A screen of crystals that contain lanthanum by maximum zone-centre phonon frequency without LO shift

We look for a crystal with a maximum zone-centre phonon frequency without LO shift of 631.7 cm⁻¹, allowing 30.0 cm⁻¹, among 13 crystals that contain lanthanum. One candidate at a time is calculated with SevenNet-l3i5 in SevenNet. Before the search begins, the mean atomic mass is already available for every candidate, as shown below.

```
candidate,mean atomic mass (u)
Na3CaLaSe4 (P-43m),62.6
LaGa3B4O12 (R32),29.2
LaMg7 (P4/mmm),38.6
La3ZrO (Pm-3m),104.8
LaYAl2S6 (R32),47.4
LaRu3Pb2 (P6/mmm),142.8
LaN (rock salt),76.5
BaNaLaTeO6 (F-43m),52.3
LaLu2YO6 (Pm),67.4
LaCdCuPt (F-43m),127.5
LaYGa2O6 (I-42m),46.3
La2ScRuO6 (P4/mmm),52.0
La3LuO6 (Cm),68.8
```

To choose among the candidates, we use what earlier results for crystals that contain lanthanum show: a higher mean atomic mass mostly comes with a lower maximum zone-centre phonon frequency without LO shift. We begin with Na3CaLaSe4. Its maximum zone-centre phonon frequency without LO shift comes out as 232.7 cm⁻¹. Because this is too low, we try LaGa3B4O12, which has a lower mean atomic mass (29.2 u), and obtain 1285.8 cm⁻¹. A straight line through the last two results puts the target at a mean atomic mass of about 49.9 u. Of the candidates left, La2ScRuO6 comes nearest (52.0 u), and it gives 758.4 cm⁻¹. The last two points, on a straight line, reach the target at a mean atomic mass near 57.5 u. The nearest candidate still untried is BaNaLaTeO6 (52.3 u), which gives 730.2 cm⁻¹. The search stops here without a result. Applied to the results so far, the rule used in this search narrows the mean atomic mass of the wanted crystal to the interval from 52.3 u to 62.6 u. No untried candidate lies in that interval. The closest computed value is 730.2 cm⁻¹, which is that of BaNaLaTeO6.